Finding the share of La replaced by Y at which La2O3 (P-3m1) reaches a target lattice parameter a

The question: at which share of La replaced by Y does the lattice parameter a of La2O3 (P-3m1) reach 3.7859 Å, within 0.0100 Å? We answer it with PBEsol calculations in VASP. The setting is limited to a fixed set. It can take 0, 25, 50, 75 and 100 %, and nothing in between.

At 75 %, the first run gives 3.7021 Å. This is too low. One run does not show which way to go. So a second run is made at 100 %. It gives 3.6372 Å. The last two runs define a straight line. It meets the target at roughly 43 %. At 50 %, the nearest setting, we get 3.7897 Å. This meets the target of 3.7859 Å. The search took three runs.

All runs so far are collected in the table below, in order.

| share replaced (%) | a (Å) |
|---|---|
| 75 | 3.7021 |
| 100 | 3.6372 |
| 50 | 3.7897 |